**The band gap of BaSrTi2O6 (Amm2) as a function of shear strain between [010] and [001]**

The target is a band gap of 2.47 eV for BaSrTi2O6 (Amm2), within 0.01 eV. We calculate with r2SCAN in VASP 6.6.1 to locate the shear strain between [010] and [001] that gives it. A relaxation with PBE precedes these calculations and fixes the structures. Runs are available at 0, +1.2, +2.4 and +3.6 % and at no other setting.

The first run, at 0 %, gives 2.52 eV.

The opening run at the edge of the range returns a value above the target. That leaves settings on one side only, and +1.2 % comes next, with a result of 2.48 eV.

The result lies within the tolerance, which ends the search after two runs.